My goal was to find, among 14 crystals that contain sulfur, one whose minimum direct gap comes to 2.14 eV within 0.09 eV. I ran r2SCAN+rVV10 calculations in VASP for one candidate at a time. All structures had been relaxed with r2SCAN first, and I used them as they were. I already had the mean atomic mass for all of them:

| candidate | mean atomic mass (u) |
|---|---|
| Pb2SeS (P4/nmm) | 131.4 |
| AlGaIn2S6 (P1) | 51.9 |
| K2AgSbS4 (Fddd) | 54.5 |
| K2VAgS4 (Fddd) | 45.7 |
| BaCu2S2 (I4/mmm) | 65.7 |
| Ca3SeS2 (P-6m2) | 43.9 |
| K2TaAgS4 (Fddd) | 61.9 |
| ZnGa2S4 (I-4) | 47.6 |
| K2NbAgS4 (Fddd) | 50.9 |
| GaInCdS4 (P222) | 60.7 |
| Ba2Li2CS (P-6m2) | 55.4 |
| Ga2CuAuS4 (I-4) | 66.0 |
| TiSnS4 (I-4) | 49.1 |
| Ag3PS4 (Pmn2_1) | 60.4 |

For crystals that contain sulfur, previous results suggest that a higher mean atomic mass tends to mean a smaller minimum direct gap, and I picked candidates accordingly.

First up was K2NbAgS4, at 2.42 eV. That was too high. I tried Ag3PS4 next, with a mean atomic mass of 60.4 u, which is higher, and found 1.55 eV. A straight line through the last two results puts the target at a mean atomic mass of about 54.0 u. Of the crystals left, K2AgSbS4 comes nearest (54.5 u), and it gave 2.15 eV. That makes this the crystal I was after, matching 2.14 eV closely enough.